## Tuning the band gap of GaAlAs2 (R3m) by strain along [0001] under uniaxial stress

Using GPAW with LDA, I determine at which strain along [0001] under uniaxial stress the band gap of GaAlAs2 (R3m) is 0.867 eV, to within 0.009 eV. My calculations are restricted to the settings -2.25, -1.5, -0.75 and 0 %, so I cannot evaluate any value in between.

At −1.5 %, the first calculation yields 0.753 eV. The value is below the target, and one run does not show the direction. A second run at −0.75 % gives 0.825 eV.

From a straight line through the last two results, I expect the target near −0.31 %. At 0 %, the nearest setting I can use, the result is 0.863 eV. This is close enough to 0.867 eV, so no further run is needed.